Exercise: at which biaxial strain in the (001) plane does the mean nearest-neighbour distance of ScGeSbTe4 (I-4m2) reach 2.938 Å, within 0.001 Å? We answer this with calculations using PET-OMAD-S in UPET 0.3.1. Calculations are available only at -1.5, -0.75, 0, +0.75 and +1.5 %.

First, a run at 0 %. This gives 2.927 Å. We have a value that is too low. It is known that stretching a crystal usually moves its atoms apart. This points to +0.75 % as the next setting. That run gives 2.934 Å. Fit a straight line to the last two points. The target falls at about +1.18 %. So the next run is at +1.5 %. It gives 2.940 Å. The answer is that no available setting works. The target 2.938 Å lies between the results of the neighbours +0.75 % and +1.5 %, and both are outside the tolerance. The closest is +1.5 %, giving 2.940 Å. A straight line through the two results reaches the target near +1.25 %.